For Mg3BiAs2P (P-6m2), the pressure yielding a volume per atom of 28.460 Å³ to within 0.060 Å³ is sought. r2SCAN calculations with VASP 6.6.1 are used for this purpose. Only the settings 0, 0.5, 1, 1.5 and 2 GPa were accessible to the calculations.

An initial run at 2 GPa yields 28.226 Å³. The value obtained so far was too low. Since pressure lowers the volume per atom, the search was moved to 1 GPa, where 28.781 Å³ was obtained. Linear estimation based on the last two runs gives a setting of about 1.58 GPa. The run at 1.5 GPa, the closest available, results in 28.497 Å³. This result is within the tolerance, so the search was concluded.